**Searching crystals that contain tin for a target transverse speed of sound**

Goal of this workflow: among 11 crystals that contain tin, find one whose transverse speed of sound is within 0.10 km/s of 2.40 km/s. The candidates are calculated one at a time in the unnamed code at the r2SCAN level. Here is the mean nearest-neighbour distance for each candidate, as found in earlier calculations.

```
candidate     structure  mean nearest-neighbour distance (Å)
ZnCdSn2As2P2         P1                                 2.47
ZnAg2SnS4           I-4                                 2.40
Ni2CuSn3           R-3c                                 2.54
CdCu2SnTe4         Aem2                                 2.62
Mg4SiSnO8         F-43m                                 1.87
Ag2HgSnTe3S          Cc                                 2.63
Si9Ge2Sn           P31m                                 2.39
SnSiO4          P-42_1m                                 1.83
ZnCu2SnSe2S2       Fmm2                                 2.35
Sn3Se2S            Immm                                 2.95
Si7Sn                Pm                                 2.38
```

For crystals that contain tin, earlier calculations suggest that as mean nearest-neighbour distance rises, transverse speed of sound tends to fall. The choice of the next candidate follows this trend. We start with Ag2HgSnTe3S, which gives 1.43 km/s. The result is below the target. Next is Si9Ge2Sn, whose mean nearest-neighbour distance is smaller at 2.39 Å, and it comes out at 4.29 km/s. From the last two results, a linear estimate gives a mean nearest-neighbour distance of about 2.55 Å. Ni2CuSn3, at 2.54 Å, is the closest remaining candidate, and the calculation gives 2.39 km/s. This is the crystal we were looking for, and the search ends here.